Which of 11 crystals that contain lutetium has a band gap of 2.585 eV, within 0.100 eV? The band gap is calculated with r2SCAN in VASP, one candidate at a time. The geometries used here had been relaxed with PBEsol.

The table lists the known mean atomic mass of every candidate.

| candidate | structure | mean atomic mass (u) |
|---|---|---|
| LuSe | zinc blende | 126.97 |
| LuNbS4 | I-4m2 | 66.02 |
| NaLuHf2O6 | Pmm2 | 65.09 |
| Lu2BiSb | R-3m | 170.17 |
| LuTeF | R-3m | 107.19 |
| RbLuTe2 | R-3m | 128.91 |
| LuY3S3O3 | Pm | 58.59 |
| LuAlGa2S6 | R3 | 53.38 |
| Lu4S3O3 | Pm | 84.41 |
| LaLuV2O8 | I-4m2 | 45.31 |
| LuCuIN | P3m1 | 94.86 |

For crystals that contain lutetium, earlier results link a higher mean atomic mass to a smaller band gap in most cases. The choice of the next candidate follows this trend. The first candidate is NaLuHf2O6, with a band gap of 3.809 eV. The value is too high. With a higher mean atomic mass of 94.86 u, LuCuIN is next and gives 1.575 eV. The last two results, joined by a straight line, call for a mean atomic mass near 81.40 u. Among those left, Lu4S3O3 (84.41 u) is closest. It gives 2.554 eV. The result lies within the tolerance, so this crystal is the one sought. The search took three runs.